# Which of the crystals of space group Pm-3m has the wanted band gap

Let us find, among 10 crystals of space group Pm-3m, one whose band gap is 7.044 eV within 0.300 eV. We calculate the candidates one by one with G0W0@PBEsol in VASP. Keep in mind that the geometries come from an earlier relaxation with PBEsol.

For every candidate the mean atomic mass is already known. Here it is:

```
candidate,mean atomic mass (u)
KNa3H4,14.0
Ca3BiCl3,62.2
Na4Br3Cl,45.9
SrMg3O4,28.1
CaMg3O4,22.1
Sr4SeS3,65.7
NaLi3F4,15.0
Na3LiF4,19.0
NaLi3Br4,45.4
Sr3MgO4,43.9
```

Among crystals of space group Pm-3m, a higher mean atomic mass has mostly gone with a smaller band gap in earlier results, which tells us where to look. As a first try we take NaLi3F4. The calculated band gap is 12.245 eV. That's above the target. Next is Na4Br3Cl, whose mean atomic mass is higher at 45.9 u, and it gives 6.934 eV. This crystal meets the target, and we have found it after two runs.